### Screening crystals that contain magnesium by band gap

I wanted to find, among 11 crystals that contain magnesium, one with a band gap of 4.93 eV give or take 0.09 eV. Each candidate was calculated in turn with PBE in CP2K.

Here is the mean nearest-neighbour distance for each candidate, taken from earlier calculations:

```
candidate   structure  mean nearest-neighbour distance (Å)
MgHfTiPbO6        R3m                               2.0168
Mg4SiGe        P4/mmm                               2.7894
Mg2TeS           R-3m                               2.7907
CaMgC2O6          R-3                               1.4962
MgZn3O4           R3m                               2.0053
MgZn4CdO6          C2                               2.0223
MgIn2O4        spinel                               2.1187
Mg2ZrHfO6      P4/mmm                               2.2068
Li2MgGe2Sn        R3m                               2.7066
MgCdCo4O8       F-43m                               1.9573
MgHg2S3         I-4m2                               2.5483
```

I chose the next candidate using a trend from earlier results: for crystals that contain magnesium, a larger mean nearest-neighbour distance mostly means a smaller band gap.

The first run, on MgCdCo4O8, gives 0.64 eV.

That is too low. The next candidate has a smaller mean nearest-neighbour distance. It is CaMgC2O6, at 1.4962 Å, and it gives 4.96 eV.

This is the one, and the search ends here.